Matching a target ionisation energy within single layers

The task is to find, among 10 single layers, one with an ionisation energy of 5.44 eV to within 0.08 eV. I run PBEsol in Quantum ESPRESSO for one candidate after another. Before these calculations, I relaxed the crystal structures with PBE+D3(BJ). For each candidate, the band gap from earlier calculations is:

```
candidate  band gap (eV)
PtSe2              1.316
WSe2               1.634
PtSnSe4            0.765
ZrSnS4             0.192
ZrNCl              1.881
SI2O6              2.101
MoSe2              1.566
TaVO5              1.898
TiS3               0.219
HfNCl              2.376
```

In earlier results for single layers, the ionisation energy was mostly higher when the band gap was larger. This guides the search.

I start with PtSe2, which gives 5.68 eV. Too high, so I move to a smaller band gap and pick PtSnSe4 (0.765 eV). The result is 5.45 eV. This meets the target: PtSnSe4 has 5.45 eV, found in two runs.